## Which of the crystals that contain niobium comes closest to a target maximum atomic spin moment

Among 8 crystals that contain niobium, which one reaches a maximum atomic spin moment of 3.715 μB, within 0.060 μB? Candidates are calculated one by one with PBE in SIESTA.

From earlier calculations, the density of states near the Fermi level of each candidate is already known:

```
candidate	structure	DOS within 0.2 eV of the Fermi level (states/eV per atom)
Ba2NbRuO6	Fm-3m	0.3
NbFePb2O6	Amm2	0.2
Sr2NbVO6	P4/mmm	0.3
Nb3CrC2N2	P-6m2	0.5
TiNbCo4	F-43m	1.4
NbMn2Al	Heusler	0.8
NbRuO4	I-4m2	0.6
Ti2NbAl3Co2	Pmm2	0.9
```

Going by earlier results for crystals that contain niobium, those with a higher density of states near the Fermi level mostly have a smaller maximum atomic spin moment. This guides which one to try. For Sr2NbVO6, the first candidate, the calculation gives 1.478 μB. Since the result is below the target, I picked NbFePb2O6, with a lower density of states near the Fermi level of 0.2 states/eV per atom, and got 3.757 μB. This crystal matches 3.715 μB within tolerance, which ends the search.